This section determines the strain along [1-100] under uniaxial stress for which the volume per atom of AlGa2InO6 (R3) is 10.497 Å³ within 0.010 Å³. All runs use MACE-MPA-0 in MACE. Runs are available at -3, -1.5, 0, +1.5 and +3 % and at no intermediate or further settings.

At -1.5 %, the first calculation gives 10.346 Å³. Because stretching a crystal usually gives it more volume, a value that is too low indicates which side to search. The next setting was 0 %, and the result was 10.402 Å³. A straight line through the last two runs reaches the target at about +2.5 %. The nearest available setting is +3 %, which gives 10.520 Å³. The next setting, +1.5 %, lies between 0 % and +3 %, where the results are on either side of the target. It gives 10.460 Å³. The results for the neighbouring settings +1.5 % and +3 % enclose 10.497 Å³, but both miss it by more than the tolerance. The search therefore finds no suitable setting. The closest value is 10.520 Å³ for +3 %, and a straight line between the two results gives about +2.4 %.

The table below records each of the runs described above in the sequence in which they were carried out.

| strain (%) | volume per atom (Å³) |
|---|---|
| -1.5 | 10.346 |
| 0 | 10.402 |
| 3 | 10.520 |
| 1.5 | 10.460 |